## Matching a required surface energy within a set of films with (010) faces

The task is to pick out, from 8 films with (010) faces, a crystal whose surface energy is 0.305 J/m² within 0.020 J/m². Candidates are run one after another with RPBE in SIESTA 5.4.2. Mean nearest-neighbour distance for each candidate, from earlier calculations:

```json
[
  {"candidate": "HfWO4(010)", "crystal structure": "Cmmm", "film": "10.5 Å", "mean nearest-neighbour distance (Å)": 2.011},
  {"candidate": "Ta2O5(010)", "crystal structure": "Cmmm", "film": "19.7 Å", "mean nearest-neighbour distance (Å)": 1.951},
  {"candidate": "Ga3SbP2(010)", "crystal structure": "Imm2", "film": "12.2 Å", "mean nearest-neighbour distance (Å)": 2.466},
  {"candidate": "GaIn2Sb2As(010)", "crystal structure": "Imm2", "film": "13.5 Å", "mean nearest-neighbour distance (Å)": 2.717},
  {"candidate": "CuAuSn8(010)", "crystal structure": "C222", "film": "17.7 Å", "mean nearest-neighbour distance (Å)": 2.848},
  {"candidate": "In3AsP2(010)", "crystal structure": "Imm2", "film": "12.8 Å", "mean nearest-neighbour distance (Å)": 2.620},
  {"candidate": "PtOsO4(010)", "crystal structure": "Cmmm", "film": "12.9 Å", "mean nearest-neighbour distance (Å)": 1.984},
  {"candidate": "NiCu4Ag(010)", "crystal structure": "Cm", "film": "3.7 Å", "mean nearest-neighbour distance (Å)": 2.516}
]
```

In earlier results for films with (010) faces, a lower surface energy was mostly found together with a larger mean nearest-neighbour distance. This steers the choice.

1. The first crystal calculated is Ta2O5(010), giving 0.484 J/m².
2. Since the last result is too high, tried HfWO4(010) (a larger mean nearest-neighbour distance, 2.011 Å) and got 0.707 J/m².
3. Against the rule of thumb, HfWO4(010) ends up further from the target. Evidently the mean nearest-neighbour distance alone does not decide it. Continuing the search. Since the last result is too high, tried NiCu4Ag(010) (a larger mean nearest-neighbour distance, 2.516 Å) and got 1.399 J/m².
4. The result for NiCu4Ag(010) runs counter to the rule and away from the target, which shows the mean nearest-neighbour distance is not all that matters. The search goes on. Since the last result is too high, tried CuAuSn8(010) (a larger mean nearest-neighbour distance, 2.848 Å) and got 0.309 J/m².

This is the crystal sought (target 0.305 J/m²). Search stopped after four runs.